Adjusting the share of C replaced by Si to reach a set mean nearest-neighbour distance in CN (Pnnm)

To establish the share of C replaced by Si that gives CN (Pnnm) a mean nearest-neighbour distance of 1.4988 Å (tolerance 0.0200 Å), a series of r2SCAN+D3(BJ) calculations was performed with the unnamed code. Runs are available at 0, 25, 50, 75 and 100 % and at no other settings.

An initial calculation at 75 % returned 1.6312 Å.

The value is too high, and one point alone does not indicate the direction of the trend. A second run at 25 % gave 1.4867 Å.

With this value inside the tolerance, the search was concluded.